This search looks for the share of Sr replaced by Mg that brings the bulk modulus of SrO (rock salt) to 102.55 GPa. A deviation of up to 1.00 GPa is accepted. All runs use PBEsol+D3(BJ) in SIESTA 5.4.2. Only the settings 0, 25, 50 and 75 % were available for the runs.

The first run, at 25 %, gives 108.11 GPa.

The value exceeds the target. A second run at 0 % is needed to find the direction. It yields 102.00 GPa.

This is close enough to the target value of 102.55 GPa. The search therefore ends.

An interpolation between the runs places an exact value of 102.55 GPa near 2.3 %.